This search looks among 15 films with (11-20) faces for one with a surface energy of 2.518 J/m², within 0.080 J/m². Candidates are calculated one by one with MACE-MPA-0 in MACE.

The table below shows the mean nearest-neighbour distance for each candidate. The values come from earlier calculations.

```
candidate         crystal structure    film  mean nearest-neighbour distance (Å)
LiTaO3(11-20)                   R3c   5.1 Å                               1.8838
ScTaN2(11-20)              P6_3/mmc   7.6 Å                               2.1177
K4ZnAsP(11-20)                  R3m  14.1 Å                               2.8241
Ti2O(11-20)               CdI2 type   7.4 Å                               2.0641
LuZrHf2(11-20)                P-6m2   9.7 Å                               3.0616
CrAgS2(11-20)                   R3m   3.5 Å                               2.3210
AlCu2Ag2(11-20)                 R3m   5.6 Å                               2.5506
MoAs(11-20)                P6_3/mmc   5.0 Å                               2.4853
Al3In2Sb5(11-20)                R3m   4.5 Å                               2.6896
NiPt(11-20)                 WC type   6.8 Å                               2.5120
NaInSe2(11-20)                 R-3m   7.9 Å                               2.7165
SrMgTeSe(11-20)                 R3m   4.3 Å                               2.7256
In2CO(11-20)                    R3m   3.7 Å                               2.0915
BaS(11-20)                NiAs type   8.7 Å                               3.0666
WMoSi2C4(11-20)                P3m1   7.7 Å                               1.9041
```

Among films with (11-20) faces, a larger mean nearest-neighbour distance mostly goes with a lower surface energy. This follows from earlier results and guides the search.

The first candidate is NiPt(11-20). Its surface energy comes out at 1.890 J/m². The result is below the target. The next choice is ScTaN2(11-20), with a smaller mean nearest-neighbour distance of 2.1177 Å. It gives 2.478 J/m². ScTaN2(11-20) meets the target with 2.478 J/m². This took two runs.